The target is a density of states near the Fermi level of 0.93 states/eV per atom, within 0.02 states/eV per atom, and the candidates are 8 films that contain cobalt. Calculations with PBE in Quantum ESPRESSO 7.5 are run for one of them at a time.

Before choosing, we list the mean nearest-neighbour distance of each candidate, which earlier calculations have already provided.

| candidate | crystal structure | film | mean nearest-neighbour distance (Å) |
|---|---|---|---|
| CoNi2Cu3(110) | Pmmm | 4.1 Å | 2.445 |
| CoTe2(110) | Pa-3 | 4.4 Å | 2.466 |
| CdCo2Si(110) | P4/mmm | 3.9 Å | 2.461 |
| CoNiPt2(110) | Pmmm | 6.5 Å | 2.604 |
| Co3Se4(001) | C2/m | 10.7 Å | 2.312 |
| Ta2CoMo(110) | Heusler | 4.5 Å | 2.520 |
| MnCoSi(100) | Pnma | 8.6 Å | 2.313 |
| CoPd(11-20) | R-3m | 8.0 Å | 2.511 |

Earlier results for films that contain cobalt show that those with a larger mean nearest-neighbour distance mostly have a higher density of states near the Fermi level, and this guides the choice.

For CdCo2Si(110), the first candidate, the density of states near the Fermi level is 1.96 states/eV per atom.

The result exceeds the target. Next comes MnCoSi(100), with a smaller mean nearest-neighbour distance of 2.313 Å, and it gives 0.58 states/eV per atom.

The result falls short of the target. Next comes CoNi2Cu3(110), with a larger mean nearest-neighbour distance of 2.445 Å, and it gives 0.94 states/eV per atom.

So this is the crystal in question, and no further candidates need to be checked.